Which crystal should we pick? The candidates are 14 crystals of two elements. The goal is a mean nearest-neighbour distance of 2.510 Å, within 0.040 Å. We compute the mean nearest-neighbour distance of each candidate separately, with r2SCAN+rVV10 in the unnamed plane-wave code.

Each candidate's mean atomic mass is known in advance. The table gives it:

```
candidate           mean atomic mass (u)
MgS (zinc blende)                  28.18
TmMg3 (Cu3Au type)                 60.46
Pb3O4 (Pbam)                       97.94
InTe (R3m)                        121.21
Fe3Pd (Cu3Au type)                 68.49
NiO2 (rutile)                      30.23
Pd3Sn (I4/mmm)                    109.49
NiO2 (P6_3mc)                      30.23
GaS (P6_3mc)                       50.89
Ge3Sn (P-4m2)                      84.15
Y2O3 (Pbcn)                        45.16
CoCl2 (C2/m)                       43.28
AlMo (R-3m)                        61.47
CuSn2 (fluorite)                  100.32
```

For crystals of two elements, past results show a trend. When the mean atomic mass is higher, the mean nearest-neighbour distance is mostly larger as well. We let this guide the search.

Candidate one is MgS, with a result of 2.445 Å. To bring the value up, the next candidate has a higher mean atomic mass: NiO2 (P6_3mc) (30.23 u). The result is 1.856 Å. NiO2 (P6_3mc) did not behave as the rule of thumb predicts. Its result lies further from the target. So more than the mean atomic mass is at play. On to the next step. Since the value is too low, a crystal with a higher mean atomic mass is chosen next. This is Ge3Sn, with 84.15 u, and it gives 2.519 Å. So this is the crystal that matches the target of 2.510 Å. The search ends.